At which biaxial strain in the (010) plane does the strain normal to the plane of CoNi7Si4Ge4 (Pm) hit −1.58 %, within 0.30 %? We find out by running PBEsol calculations in VASP 6.6.1. For this study, runs are limited to -2, -1, +1 and +2 %, with nothing in between.

Starting point: +2 %, which gives −3.43 %. So far the result is too low. We know that a crystal that is stretched in a plane usually gets thinner across it, so that points to −1 % as the next setting. It gives 1.36 %. The straight line through the two most recent runs hits the target around +0.8 %. At +1 %, the nearest available setting, we get −1.68 %. That is inside the tolerance, so the search stops here after three runs.